Screening crystals of three elements for a target minimum direct gap

The question here is which of 10 crystals of three elements has a minimum direct gap of 2.58 eV, to within 0.20 eV. I calculated the minimum direct gap of the candidates one after another with HSE06, using VASP. All calculations start from structures that I relaxed previously with PBEsol. The candidates and their known mean atomic masses are shown in the table below.

| candidate | structure | mean atomic mass (u) |
|---|---|---|
| YPtSb | half-Heusler | 135 |
| Li5TaO5 | C2/m | 27 |
| ZnCr2O4 | I4_1/amd | 33 |
| CdP2O6 | P-31m | 30 |
| Ga4InP5 | I-4m2 | 55 |
| Sc2GaN3 | I4/mmm | 34 |
| RbAuSe | Cmcm | 120 |
| LiTlI2 | P4/mmm | 116 |
| K4BrCl3 | R-3m | 43 |
| LaScO3 | R32 | 46 |

I chose candidates using a trend seen in earlier results for crystals of three elements: those with a higher mean atomic mass mostly have a smaller minimum direct gap.

I started the search with K4BrCl3, whose minimum direct gap came out as 5.91 eV.

This is too high, so I turned to a crystal with a higher mean atomic mass: LiTlI2, whose mean atomic mass is 116 u. It gave 2.70 eV.

This agrees with 2.58 eV within the tolerance, so no further candidates needed to be examined.